**CdF2 (fluorite): adjusting the pressure to set the volume per atom**

To find the pressure at which CdF2 (fluorite) has a volume per atom of 12.33 Å³ (within 0.09 Å³), I ran WC calculations in SIESTA 5.4.2. Only 0, 2.5, 5 and 10 GPa are available as settings for the runs.

At 0 GPa, the first calculation gives 13.12 Å³. So far the value is too high. The next setting follows from the fact that pressure lowers the volume per atom, which points to 2.5 GPa. Its result is 12.80 Å³.

A straight line through the last two runs reaches the target at about 6.2 GPa. The nearest available setting is 5 GPa, which gives 12.61 Å³. From the last two runs, a linear estimate lands at about 8.7 GPa. At 10 GPa, the closest setting available, the result is 12.16 Å³. The search ends without a match. The results for 5 GPa and 10 GPa, which are adjacent settings, bracket 12.33 Å³, yet both miss the tolerance. Best is 10 GPa with 12.16 Å³, and interpolating linearly gives about 8.1 GPa.